At which biaxial strain in the (001) plane does Si4Ge4SnC (Cm) attain a mean nearest-neighbour distance of 2.247 Å, within 0.001 Å? The question was addressed by a series of PET-MAD-S 1.6 calculations in UPET 0.3.1. The runs are restricted to the settings -0.8, 0, +0.8 and +1.6 %.

At 0 %, the first calculation yielded 2.235 Å. Because stretching a crystal usually moves its atoms apart, a result that is too low indicates on which side the next setting lies. +1.6 % was therefore run, giving 2.247 Å. This is within the tolerance of the target, and the search was ended after two runs.